For ZnF2 (rutile), we ask which biaxial strain in the (001) plane gives an isotopically pure lattice thermal conductivity at 300 K of 6.9 W/(m K), with a tolerance of 0.1 W/(m K), and answer it with PBEsol runs in VASP 6.6.1. Runs can be performed at 0, +1, +2 and +3 %, but not at any intermediate setting.

A first run at +1 % gives 7.4 W/(m K).

This is too high, and one run does not show which way to go, so we try +2 %, which gives 6.9 W/(m K).

This lies within the tolerance, which completes the search.